# Tuning the band gap of ScAl2In3N6 (P31m) by strain along [11-20] under uniaxial stress

For ScAl2In3N6 (P31m), we seek the strain along [11-20] under uniaxial stress at which the band gap equals 1.237 eV within 0.007 eV, using PBE calculations in the unnamed plane-wave code. For reference, the available settings are -2.4, -1.6, -0.8 and 0 %, and no others.

We begin at 0 %, which gives 1.252 eV. A value above the target at the outermost setting leaves settings on one side only. The next, -0.8 %, yields 1.218 eV. The search stops here with no setting found. The target of 1.237 eV falls between the results for the neighbouring settings -0.8 % and 0 %, but both miss the tolerance. The closest result is 1.252 eV, for 0 %. Between them, a straight line reaches the target at about -0.35 %.